Among 9 crystals of space group I-42d, we look for one whose formation energy comes to −0.41 eV/atom, with a tolerance of 0.03 eV/atom. We compute the formation energy candidate by candidate, using PBE+D3(BJ) in GPAW 26.7.0. Earlier calculations give the mean nearest-neighbour distance of each candidate, as listed below.

\begin{tabular}{lr}
\hline
candidate & mean nearest-neighbour distance (Å) \\
\hline
GaCuS2 & 2.2943 \\
SnS2 & 2.4206 \\
AlCuS2 & 2.2704 \\
GeS2 & 2.2444 \\
CdSnAs2 & 2.6315 \\
CdGeAs2 & 2.4994 \\
SiS2 & 2.1461 \\
NaS2 & 2.3187 \\
CdSiAs2 & 2.4341 \\
\hline
\end{tabular}

Earlier results for crystals of space group I-42d show that those with a larger mean nearest-neighbour distance mostly have a higher formation energy. I use this to guide the choice. We start with NaS2, whose formation energy comes out at −0.74 eV/atom. To raise the result, we look for a crystal with a larger mean nearest-neighbour distance. CdGeAs2, at 2.4994 Å, gives −0.04 eV/atom. From a linear estimate based on the last two results, we expect the target near a mean nearest-neighbour distance of 2.4039 Å. The nearest remaining candidate is SnS2, at 2.4206 Å, which yields −0.44 eV/atom. We reach the target with SnS2, which gives −0.44 eV/atom, after three runs in total.